### Ti2AlO4 (spinel): choosing the pressure to reach a target density

We want to find the pressure at which Ti2AlO4 (spinel) has a density of 4.237 g/cm³, give or take 0.010 g/cm³. The runs use PET-OMat-S in UPET. Keep in mind that calculations can be run only at 0, 3, 6, 9 and 12 GPa, so the answer has to be one of these settings.

At 3 GPa, the first calculation gives 4.307 g/cm³.

The result so far is too high, and pressure raises the density. On that basis the search continues with 0 GPa, which returns 4.244 g/cm³.

The result lies within the tolerance, which completes the search after two runs.